We have 10 films with (100) faces. We want one with an ionisation energy of 6.732 eV, give or take 0.200 eV. Each candidate is calculated in turn with HSE06@PBE in GPAW 26.7.0. The geometries come from an earlier relaxation with PBEsol. The band gap of every candidate is known from earlier calculations. Here they are.

| candidate | crystal structure | film | band gap (eV) |
|---|---|---|---|
| Ga3SbAs2(100) | C2 | 6.2 Å | 0.6 |
| PbBrF(100) | P4/nmm | 10.4 Å | 3.8 |
| BaTa2O6(100) | Pbam | 9.1 Å | 4.7 |
| AlGa2P2N(100) | Imm2 | 7.2 Å | 1.3 |
| CdPbSe2(100) | Pmn2_1 | 6.1 Å | 1.3 |
| Al2InAsP2(100) | Imm2 | 8.0 Å | 2.0 |
| SnSiO4(100) | P-42_1m | 6.7 Å | 3.7 |
| GeO2(100) | rutile | 17.7 Å | 3.6 |
| SnO2(100) | P4_2/mnm | 4.8 Å | 3.3 |
| In2SeS(100) | Pmn2_1 | 6.1 Å | 1.3 |

Among films with (100) faces, a larger band gap mostly goes with a higher ionisation energy. Earlier results show this. It guides which candidate to try next. First candidate: Ga3SbAs2(100), with an ionisation energy of 5.224 eV. The result is too low. Al2InAsP2(100) has a larger band gap, namely 2.0 eV. It comes out at 5.865 eV. Linear estimate from the last two results: band gap about 3.9 eV. Closest remaining candidate PbBrF(100) (3.8 eV) gives 6.755 eV. This is the crystal we were looking for. Its result matches the target, 6.732 eV.